The question for Si2Ge3SnN8 (Pm) is which biaxial strain in the (001) plane puts its mean nearest-neighbour distance at 1.8239 Å, allowing 0.0007 Å either way. We find out with SevenNet-l3i5 calculations in SevenNet. Only the settings 0, +1.2, +2.4 and +3.6 % were available for the calculations.

We start at 0 %, which gives 1.8105 Å. The value so far is too low. Since stretching a crystal usually moves its atoms apart, the next setting should lie on the side that corrects this, so we try +2.4 %, which gives 1.8191 Å. Going by a straight line through the last two runs, the target lies at about +3.7 %. So the next run is at +3.6 %, the nearest possible setting, which gives 1.8240 Å. The result is within the tolerance, so the search is complete after three runs in total.

Below is the full list of runs from this part of the work, in chronological order.

```
strain (%)  mean nearest-neighbour distance (Å)
0                                        1.8105
2.4                                      1.8191
3.6                                      1.8240
```